For YScGa4N6 (Cm), the share of Ga replaced by Zn that brings the lattice parameter c to 5.3422 Å within 0.0030 Å was sought through calculations with SevenNet-l3i5 in SevenNet 0.13.0. Only the values 0, 8.33, 12.5 and 25 % can be sampled in the calculations.

The calculation at 25 %, the first of the series, gave 5.3708 Å.

With the first run placed at the end of the range and its value found to be too high, the settings on one side were excluded. The calculation at 8.33 % followed and gave 5.3422 Å.

This result is within the tolerance, so the search was concluded.